For Zn6TeSe3S2 (Pm), we search for the share of Zn replaced by Mg that brings the effective hole mass to 0.238 mₑ. A result within 0.010 mₑ counts as a match. The method is LDA, and the program is CP2K. The crystal structures were relaxed with r2SCAN before these calculations. The runs are limited to 0, 16.7, 50, 83.3 and 100 %.

The first run is at 83.3 %. It gives 0.463 mₑ.
This is too high. One run does not show which way to go. So we make a second run at 16.7 %. It gives 0.278 mₑ.
The last two runs give a linear estimate of about 2 %. The nearest available setting is 0 %. It gives 0.234 mₑ.
This is within the tolerance, and the search is finished.

Table of all runs, in the order they were carried out:

| share replaced (%) | hole mass (mₑ) |
|---|---|
| 83.3 | 0.463 |
| 16.7 | 0.278 |
| 0 | 0.234 |